Selecting from crystals that contain sulfur by maximum zone-centre phonon frequency without LO shift

Using SevenNet-0+D3(BJ) in SevenNet, candidates from 12 crystals that contain sulfur are calculated one after another until one has a maximum zone-centre phonon frequency without LO shift of 541.3 cm⁻¹, within 10.0 cm⁻¹. Earlier calculations give the following mean nearest-neighbour distance for the candidates.

```
candidate   structure  mean nearest-neighbour distance (Å)
Cs2CdS2O6        R-3m                               1.9085
Sb2S3            R-3m                               2.6979
W2Te2SeS         P3m1                               2.5652
Au2S            Pn-3m                               2.2799
Al2CdS4        spinel                               2.4355
Cd5PbSe3S3         Cm                               2.5897
Ga4Te2SeS        P3m1                               2.4799
HfTiS4           P2/m                               2.4497
Mg5SeS4          Imm2                               2.4473
AuBS2           I-42d                               2.0619
GaInSeS         P-6m2                               2.5160
GaInS2            R3m                               2.4395
```

Guide for crystals that contain sulfur, from earlier results: a larger mean nearest-neighbour distance mostly comes with a lower maximum zone-centre phonon frequency without LO shift.

GaInS2 is run first and yields 318.4 cm⁻¹. The result falls short, so the search moves to a smaller mean nearest-neighbour distance: AuBS2 (2.0619 Å) yields 547.3 cm⁻¹. AuBS2 meets the target with 547.3 cm⁻¹, after two runs.